Using PBEsol in VASP, we calculate the minimum direct gap of 16 crystals of space group Pmm2 one by one until a value of 1.43 eV, within 0.09 eV, is found. The volume per atom of each candidate is known from earlier calculations and is listed in the following table.

| candidate | volume per atom (Å³) |
|---|---|
| GaIn3P4 | 24.0 |
| Al4Bi2SbP | 28.0 |
| HfTi2GeO8 | 11.8 |
| YSc3Al2N6 | 10.9 |
| AlGa5As6 | 22.7 |
| TaNbO5 | 13.8 |
| Be3CdTe3Se | 23.4 |
| Mg2Zn2Te3S | 27.9 |
| BaCaSn2O6 | 13.7 |
| AlGa2InSb4 | 30.2 |
| Al2GaInP4 | 21.5 |
| Al3Ga3As2P4 | 21.1 |
| Zr3TiSe8 | 25.7 |
| Ca3ZnO4 | 14.9 |
| Sc2SnPbO6 | 15.8 |
| NaLuHf2O6 | 13.4 |

For crystals of space group Pmm2, earlier results indicate that the minimum direct gap is mostly smaller when the volume per atom is larger. The search makes use of this.

For GaIn3P4, the first candidate, the minimum direct gap comes out as 0.72 eV. This is too low, so a crystal with a smaller volume per atom comes next: Al2GaInP4, whose volume per atom is 21.5 Å³. It gives 1.52 eV. This crystal is therefore the one that was sought, and the search ends after two runs.